**Search among crystals of space group P4mm that contain nickel for a wanted transverse speed of sound**

The aim is to identify, among 11 crystals of space group P4mm that contain nickel, one with a transverse speed of sound of 2.8 km/s (within 0.1 km/s), calculating candidates one after another with SevenNet-0 in SevenNet. The volume per atom of each candidate, known from earlier calculations, is listed in the following table.

| candidate | volume per atom (Å³) |
|---|---|
| Mn2Fe3Ni4Pd | 11.998 |
| FeCo2Ni | 10.815 |
| NiAgRu2 | 14.123 |
| Al5Ni3CuRu | 12.712 |
| MnFeNi9Pt | 11.412 |
| NiCu2Ag | 13.116 |
| Fe2Co3Ni3 | 11.050 |
| Al5Ni3CuRh | 12.650 |
| Co2Ni3Cu3 | 11.155 |
| Mn2Co3Ni3 | 11.175 |
| Co2NiAg | 12.507 |

For crystals of space group P4mm that contain nickel, earlier results indicate that the transverse speed of sound is mostly lower where the volume per atom is larger. This relation was used to choose candidates. Calculation starts with MnFeNi9Pt, which gives 2.4 km/s. Since the value is below the target, the next choice is FeCo2Ni, whose volume per atom is smaller at 10.815 Å³. The result is 2.8 km/s. Because this result lies within the tolerance, this crystal is the one sought, identified after two runs.